Exercise: at which biaxial strain in the (110) plane does the density of Y2Mn2O7 (Fd-3m) reach 5.62 g/cm³, within 0.01 g/cm³? We answer this with calculations using PBEsol in VASP. The runs can be done at -1, 0, +1 and +2 %. No other settings are possible.

We start at +1 %. The result is 5.48 g/cm³. We have a value that is too low. It is known that stretching a crystal usually lowers its density. This points to 0 % as the next setting. That run gives 5.55 g/cm³. The last two runs define a straight line. On it, the target lies at roughly -1.0 %. The closest setting we can use is -1 %, which gives 5.62 g/cm³. This value is close enough to the target of 5.62 g/cm³. The search stops here.

We now collect the runs in one table. They appear in the order in which they were made.

| strain (%) | density (g/cm³) |
|---|---|
| 1 | 5.48 |
| 0 | 5.55 |
| -1 | 5.62 |